# Dependence of the mean nearest-neighbour distance of InTlTeSe (Ima2) on biaxial strain in the (010) plane

For InTlTeSe (Ima2), the aim is a mean nearest-neighbour distance of 2.875 Å within 0.001 Å, reached by varying the biaxial strain in the (010) plane. The runs use PET-OMAD-S in UPET. Calculations are available only at the settings -2, -1, 0, +1 and +2 %.

A first calculation at 0 % yields 2.885 Å. The value obtained so far is too high. Since stretching a crystal usually moves its atoms apart, the next run uses -1 %, which gives 2.874 Å. This is within the tolerance, and the search ends after two runs. The runs, interpolated, indicate that 2.875 Å is met exactly at about -0.91 %.